Finding the strain along [100] under uniaxial stress that gives Co3NiSi8 (Pmmm) a set density

Task: find the strain along [100] under uniaxial stress at which the density of Co3NiSi8 (Pmmm) reaches 4.85 g/cm³ within 0.01 g/cm³, using PET-OMat-S calculations in UPET. Runs are possible only at 0, +1.5, +3 and +4.5 %.

The first run, at 0 %, gives 4.96 g/cm³. So far the value is too high, and stretching a crystal usually lowers its density. This points to +1.5 %, giving 4.93 g/cm³. The last two runs, joined by a straight line, point to about +5.5 %. At +4.5 %, the closest available, the result is 4.85 g/cm³. The target of 4.85 g/cm³ is met within the tolerance, and the search stops here.

The table lists every run above in order of execution.

```
strain (%)  density (g/cm³)
0                      4.96
1.5                    4.93
4.5                    4.85
```